Among 11 crystals that contain tantalum, which one has an effective hole mass of 1.3 mₑ? The tolerance is 0.1 mₑ. Candidates are calculated one after another with r2SCAN in GPAW.

The minimum direct gap of each candidate is known from earlier calculations. The values are listed below.

\begin{tabular}{lrr}
\hline
candidate & structure & minimum direct gap (eV) \\
\hline
TaCuN2 & R-3m & 1.005 \\
TaNbAl2O8 & Cm & 4.338 \\
Y2TaNbO8 & P2 & 4.277 \\
ScTa2AlO8 & P2 & 4.315 \\
LuTaO4 & P-4m2 & 3.161 \\
Ta3SbN4O4 & Cm & 2.881 \\
TaCu3S4 & P-43m & 2.533 \\
TaVO5 & Pmm2 & 1.548 \\
LaTaO4 & Cmmm & 3.283 \\
TaSn2BiO6 & R-3 & 2.509 \\
YTaO4 & Cmmm & 3.272 \\
\hline
\end{tabular}

Earlier results for crystals that contain tantalum show that those with a larger minimum direct gap mostly have a larger effective hole mass. This trend guides the choice of candidates.

The first candidate is TaNbAl2O8. Its effective hole mass comes out as 2.8 mₑ. The value is above the target. The next candidate needs a smaller minimum direct gap. TaSn2BiO6 has 2.509 eV and gives 0.6 mₑ. The target is estimated at a minimum direct gap of about 3.091 eV by a straight line through the last two points, and LuTaO4, with 3.161 eV, is the closest remaining choice. It gives 1.5 mₑ. From a linear estimate through the last two points, the target lies at a minimum direct gap of about 3.016 eV. Ta3SbN4O4, at 2.881 eV, comes closest and returns 1.3 mₑ. This crystal fulfils the target of 1.3 mₑ. The search is complete.